Which of 10 crystals of space group R-3m has an effective hole mass of 0.47 mₑ, within 0.02 mₑ? The effective hole mass is calculated with PBEsol in Quantum ESPRESSO 7.5, one candidate at a time. The following values of band gap for the candidates come from earlier calculations.

\begin{tabular}{lr}
\hline
candidate & band gap (eV) \\
\hline
KYTe2 & 1.10 \\
Sc3Zn2AlO8 & 3.24 \\
MgGeO2 & 0.93 \\
KScTe2 & 0.63 \\
Ca2PCl & 1.33 \\
KLaTe2 & 1.48 \\
AlAuS2 & 1.44 \\
Cu3AgO2 & 0.73 \\
Al2CO & 0.60 \\
SiGe & 0.33 \\
\hline
\end{tabular}

For crystals of space group R-3m, earlier results show that the effective hole mass is mostly larger when the band gap is larger, so the next candidate is chosen with that in mind. The first candidate is Sc3Zn2AlO8, and its effective hole mass comes out as 0.93 mₑ. That lies above the target. Choosing a smaller band gap leads to KLaTe2, at 1.48 eV, which gives 0.46 mₑ. This crystal meets the target within the tolerance, which ends the search.